## The shear strain between [0001] and [1-100] at which Te (P3_121) reaches the wanted band gap

Our aim was to tune the shear strain between [0001] and [1-100] until the band gap of Te (P3_121) came within 0.01 eV of 0.73 eV. All runs were done in VASP 6.6.1 with HSE03. Our choice was restricted to the settings we could actually run, which were 0, +1.5, +3 and +4.5 %.

We started at +3 % and got 0.64 eV.

That falls short of the target. To find out which direction helps, we made a second run at 0 % and got 0.73 eV. This meets the target of 0.73 eV within the tolerance, which ends the search.